The question is at which biaxial strain in the (110) plane the density of ZrHfPb2O6 (I4mm) reaches 8.994 g/cm³, within 0.020 g/cm³. We answer it with PBEsol calculations in VASP 6.6.1. The settings we can actually compute are -2, -1, 0, +1 and +2 %, and no others.

We start at 0 % and get 9.114 g/cm³.

So far the result is too high. The physics helps here: stretching a crystal usually lowers its density. Following that, we run +2 % and obtain 8.874 g/cm³.

Fit a straight line to the last two results and the target lands at roughly +1.0 %. At +1 %, the nearest setting, we get 8.993 g/cm³.

That is within the tolerance, so the search stops here.